Here the task is to tune the share of Zr replaced by Hf until the lattice parameter a of ZrAl3 (I4/mmm) is 3.995 Å, within 0.001 Å. The runs are done with r2SCAN in VASP. You can only run the calculation at the following settings: 0, 25, 50, 75 and 100 %.

The calculation at 75 % comes out at 3.984 Å.
The result is too low, but a single run cannot tell us which way to move. A second run at 50 % gives 3.989 Å.
A straight line through the last two runs reaches the target at about 20 %. The nearest available setting is 25 %, which gives 3.996 Å.
That meets the target of 3.995 Å within the tolerance, and the search ends.